## Searching among crystals that contain indium for a wanted band gap

Which of 9 crystals that contain indium has a band gap of 2.98 eV, within 0.10 eV? We calculate the band gap one candidate at a time with G0W0@PBE in VASP. All structures used here come from a prior relaxation with PBEsol.

The table below gives the known mean atomic mass of every candidate.

```
candidate   structure  mean atomic mass (u)
InF3             R-3c                  43.0
Rb2LiInCl6      Fm-3m                  50.5
Al2InAs2P       I-4m2                  58.3
ScGa2InN4        P3m1                  44.4
Al2GaInP4         R3m                  45.3
AlIn3P4         P-43m                  61.9
Ga2InAsP2        Imm2                  65.2
AlIn3P4          P3m1                  61.9
Al2InAsP2       I-4m2                  50.9
```

We choose candidates with one rule in mind: in earlier results for crystals that contain indium, those with a higher mean atomic mass mostly had a smaller band gap.

The calculation for AlIn3P4 (P3m1), our first candidate, gives a band gap of 1.76 eV. Because the result is too low, Al2InAs2P is calculated next. Its mean atomic mass of 58.3 u is lower, and it yields 1.93 eV. The result is below the target, which points to a crystal with a lower mean atomic mass. For Rb2LiInCl6, with a mean atomic mass of 50.5 u, the value obtained is 5.47 eV. The value is above the target. A higher mean atomic mass is therefore sought, and Al2InAsP2 (50.9 u) is calculated next, giving 2.14 eV. The search ends here without a match. Going by the results so far and the rule that guided the search, the crystal we want should have a mean atomic mass between 50.5 u and 50.9 u, but none of the untried candidates falls in that range. The closest result came from Al2InAsP2, at 2.14 eV.